Finding the right strain along [0001] under uniaxial stress for the uniaxial stress of Bi7Sb (R3m)

Our aim was to tune the strain along [0001] under uniaxial stress until the uniaxial stress of Bi7Sb (R3m) came within 0.04 GPa of -0.47 GPa. All runs were done in VASP with r2SCAN. The runs were limited to -2, -1, +1 and +2 %, so no other settings were available to us.

The first run, at -1 %, gives -0.23 GPa. Our current value is too high. From physics we expect that more stretching needs more tensile stress. Following that, we chose -2 %, and it gave -0.49 GPa. That lies within the tolerance of the target, so no more runs are needed. Between the runs we made, exactly -0.47 GPa should be reached near -1.92 %.